Search for a wanted formation energy among crystals that contain niobium

Among 9 crystals that contain niobium, the task is to find one with a formation energy of -2.5570 eV/atom, within 0.0900 eV/atom. The formation energy is calculated with PBEsol in Quantum ESPRESSO, one candidate at a time. Previous calculations provide the mean nearest-neighbour distance for all candidates, summarised here.

```
candidate	structure	mean nearest-neighbour distance (Å)
KLiNb2O6	R32	2.066
NbRuMo2	Heusler	2.708
K3Nb3B2O12	P-62m	1.842
TiNb2N3	P-3m1	2.148
NbReSi	P-62m	2.523
HfTi2Nb2N5	R-3m	2.150
Zr2NbN3	P-3m1	2.237
NbAgP2	R-3m	2.589
Sr2NbBiO6	P4/mmm	2.219
```

For crystals that contain niobium, earlier results indicate that the formation energy is mostly higher where the mean nearest-neighbour distance is larger. The choice of candidates follows this trend.

The search begins with Sr2NbBiO6. Its formation energy is -2.3073 eV/atom.

This is too high, so the next candidate has a smaller mean nearest-neighbour distance: HfTi2Nb2N5, whose mean nearest-neighbour distance is 2.150 Å. It gives -1.6512 eV/atom.

Contrary to the rule of thumb, HfTi2Nb2N5 moved the result further from the target. This shows that the mean nearest-neighbour distance is not all that matters. We continue. Since the value is too high, the next choice is K3Nb3B2O12, with a smaller mean nearest-neighbour distance of 1.842 Å. The result is -2.6037 eV/atom.

The result lies within the tolerance, which makes this the crystal the search set out to find.